For Si5C3 (P-43m), the biaxial strain in the (001) plane is varied until the calculated maximum zone-centre phonon frequency without LO shift equals 700.4 cm⁻¹ within 3.0 cm⁻¹. All runs use PBE in VASP. Calculations are available only at the following settings: -3, -1.5, 0, +1.5 and +3 %.

An initial run is made at -1.5 % and gives 687.5 cm⁻¹.

The result lies below the target. To establish the direction, a second run is carried out at -3 %, which yields 700.2 cm⁻¹.

The result agrees with the target of 700.4 cm⁻¹ within the tolerance, so no further runs are needed.